Among 8 crystals that contain silicon, we look for a crystal whose effective hole mass equals 1.125 mₑ within 0.090 mₑ. Each candidate is calculated in turn with rSCAN in GPAW 26.7.0. Earlier calculations provide the band gap for every candidate, as the following table shows.

```
candidate           band gap (eV)
ZnAl2SiAs4 (I-42m)            1.6
CrSi2 (P6_422)                0.5
ZnAlGaSiAs4 (I-4)             1.6
Si2Ge (P-3m1)                 0.8
LuYSi2O7 (C2)                 5.4
ZnGa2SiAs4 (I-42m)            1.2
YInSi2O7 (C2)                 4.4
SiS2 (I-42d)                  3.5
```

The choice follows a trend from earlier results for crystals that contain silicon: those with a larger band gap mostly show a larger effective hole mass.

1. The search begins with Si2Ge, which yields 0.182 mₑ.
2. To bring the value up, we select ZnAl2SiAs4, whose band gap of 1.6 eV is larger, and obtain 0.256 mₑ.
3. Since the result is too low, the next candidate has a larger band gap. For SiS2 (3.5 eV), we obtain 1.128 mₑ.

This crystal therefore matches the target of 1.125 mₑ, and the search stops after three runs.